Dependence of the density of HgZnTe2 (P3m1) on biaxial strain in the (0001) plane

This experiment determines, with PBE in VASP 6.6.1, the biaxial strain in the (0001) plane at which HgZnTe2 (P3m1) has a density within 0.01 g/cm³ of 6.67 g/cm³. No setting other than -1.5, -0.75, 0, +0.75 and +1.5 % can be used in the runs.

Starting at +1.5 %, the calculation yields 6.40 g/cm³. At this stage the result is too low, and stretching a crystal usually lowers its density. Setting +0.75 % is therefore run next. It gives 6.46 g/cm³.

Estimate (straight line through the last two runs): about -1.88 %. Next run at -1.5 %, nearest available. Result: 6.67 g/cm³. That lies within the tolerance, and no further runs are needed.